At which biaxial strain in the (10-10) plane does the in-plane stress of AlInAsP (R3m) come to 0.9 GPa, within 0.1 GPa? This is determined here with GFN1-xTB calculations carried out in tblite 0.8.0. It should be kept in mind that the runs are restricted to the settings -2, -1, +1 and +2 %.

At -1 %, the first run gives a value of -0.6 GPa. More stretching needs more tensile stress, as is known from physics. With the current value too low, this fixes the side on which the next setting lies, and +1 % was therefore run. Its result was 0.9 GPa. This is within the tolerance, and the search ends here after two runs.